Setting the band gap of SeBr (Aea2) by adjusting the biaxial strain in the (010) plane

For SeBr (Aea2), I determine with rev-vdW-DF2 calculations in VASP 6.6.1 the biaxial strain in the (010) plane at which the band gap comes to 0.818 eV within 0.005 eV. I could only run calculations at -0.8, 0, +0.8 and +1.6 %, so the answer is restricted to these settings.

I start at -0.8 % and obtain 0.750 eV. I began at an extreme of the setting range and obtained a value below the target. That left settings on one side only, and I continued with 0 %, which yielded 0.784 eV.

A linear estimate from the last two points gives about +0.80 %. I therefore run at +0.8 %, the nearest available setting, and get 0.815 eV. The result agrees with 0.818 eV within the tolerance, which concluded the search. In total I made three runs.